Here the question is which of 13 films that contain magnesium gives a density of states near the Fermi level of 0.19 states/eV per atom. A deviation of 0.03 states/eV per atom is allowed. The density of states near the Fermi level is calculated candidate by candidate, using PBE in the unnamed plane-wave code. Earlier calculations give the mean nearest-neighbour distance of each candidate. The table lists them.

| candidate | crystal structure | film | mean nearest-neighbour distance (Å) |
|---|---|---|---|
| Mg2Ag15Pd3(100) | – | 10 Å, Mg at the surface | 2.8619 |
| MgIn3(100) | I4/mmm | 11.5 Å | 3.2516 |
| Li2MgZnAg4(10-10) | R-3m | 3.9 Å | 2.6567 |
| Mg2Sn2As3(11-20) | R3m | 6.1 Å | 2.6719 |
| Li2Mg(100) | Cmcm | 4.9 Å | 3.0071 |
| LaMg(110) | CsCl type | 8.4 Å | 3.3741 |
| MgIn5(10-10) | P-62m | 10.1 Å | 3.2298 |
| Mg2PdPt(010) | C2/m | 4.5 Å | 2.6804 |
| Mg2ZnAg(110) | Heusler | 7.0 Å | 2.8623 |
| MgAl(11-20) | R-3m | 9.2 Å | 2.8831 |
| MgHgS2(110) | P4/mmm | 16.3 Å | 2.6509 |
| CaMgSb4(010) | – | 9 Å, Mg at the surface | 2.9670 |
| MgZr3Hf2(11-20) | – | 10 Å, Mg at the surface | 3.0835 |

The choice is guided by earlier results. In films that contain magnesium, the mean nearest-neighbour distance and the density of states near the Fermi level mostly rise together. A larger mean nearest-neighbour distance points to a higher density of states near the Fermi level. Start with MgZr3Hf2(11-20). The calculation gives 1.09 states/eV per atom. The value is too high. The next crystal, MgHgS2(110), has a smaller mean nearest-neighbour distance: 2.6509 Å. It gives 0.20 states/eV per atom. The search ends here. This crystal is the one sought.